Task: find the strain along [0001] under uniaxial stress at which Li2TaNbO6 (R-3) has a maximum zone-centre phonon frequency without LO shift of 893.8 cm⁻¹, within 1.0 cm⁻¹. The runs use PBEsol in VASP 6.6.1. We can run the calculation at -3.6, -2.4, -1.2 and 0 % only.

We begin at 0 % and get 890.3 cm⁻¹. Run one used an end setting and came out too low. That leaves settings on one side only. Next is -1.2 %, which gives 895.7 cm⁻¹. The search ends without a match. 893.8 cm⁻¹ falls between the results of the neighbouring settings -1.2 % and 0 %, but neither is within the tolerance. The closest is -1.2 %, at 895.7 cm⁻¹. Interpolating in a straight line gives about -0.8 %.